**The strain along [010] under uniaxial stress that gives GeSnTeS (Cm) a chosen band gap**

The target is a band gap of 1.30 eV for GeSnTeS (Cm), within 0.02 eV. The setting to vary is strain along [010] under uniaxial stress. Each run uses PBE0@PBE in GPAW 26.7.0. These calculations used fixed structures. They had been relaxed earlier with PBE. The settings at which a calculation may be performed are restricted to -3, -2, -1 and 0 %.

The search begins at -3 %. There the value is 1.05 eV. The first value was too low. It came from a setting at the end of the range. Every other setting lies on the same side. We try -1 % and get 1.24 eV.

A straight line through the last two runs reaches the target at about -0.4 %. The nearest available setting is 0 %. It gives 1.34 eV. No setting meets the target of 1.30 eV. The target lies between the results for -1 % and 0 %. These two settings are neighbours. Neither result is within the tolerance. The closest is 0 %, at 1.34 eV. A straight line between the two results reaches 1.30 eV at about -0.4 %.